## Locating a wanted formation energy among crystals of the CsCl type that contain ruthenium

This entry searches 8 crystals of the CsCl type that contain ruthenium for a formation energy of -0.626 eV/atom within 0.020 eV/atom, calculating one candidate at a time by PET-OMAD-S in UPET 0.3.1.

From earlier calculations, the candidates have the volumes per atom shown here.

```
candidate  volume per atom (Å³)
HfRu                       16.5
ScRu                       15.8
ZrRu                       16.8
RuGe                       13.5
AlRu                       13.2
VRu                        13.1
TiRu                       14.1
TaRu                       15.5
```

I choose candidates with the help of earlier results for crystals of the CsCl type that contain ruthenium: in these, the volume per atom and the formation energy mostly move in opposite directions, so a larger volume per atom points to a lower formation energy.

I start with ScRu and obtain -0.504 eV/atom.

Too high. I therefore pick ZrRu, whose volume per atom is larger at 16.8 Å³, and obtain -0.646 eV/atom.

This crystal fits -0.626 eV/atom, and it ends the search after two runs.